Question: at which pressure does the change in volume per atom of KNaO (half-Heusler) reach -17.65 %, within 0.80 %? Answered with PBE calculations in Quantum ESPRESSO. Only the settings 5, 10, 15 and 20 GPa are open for runs.

First run at 15 GPa: -22.50 %. Below target. To find the direction, a second run at 20 GPa: -26.26 %. A straight line through the last two runs reaches the target at about 8.6 GPa. Nearest available setting: 10 GPa, giving -17.65 %. This is within the tolerance, so the search ends.